We look for the strain along [0001] under uniaxial stress at which the volume per atom of GeSn3Se4 (R3m) equals 27.09 Å³, allowing a tolerance of 0.01 Å³. The answer comes from calculations with r2SCAN in GPAW. Calculations are available only at the following settings: -0.5, 0, +0.5 and +1 %.

Run one is made at 0 %. It gives 27.00 Å³. Because stretching a crystal usually gives it more volume, a result that is too low tells us which side to search on. The next run uses +0.5 % and gives 27.04 Å³. From the last two runs, a linear estimate places the target at roughly +1.13 %. The next run is at +1 %, the closest available setting, and yields 27.09 Å³. The value is within the tolerance, which completes the search after three runs.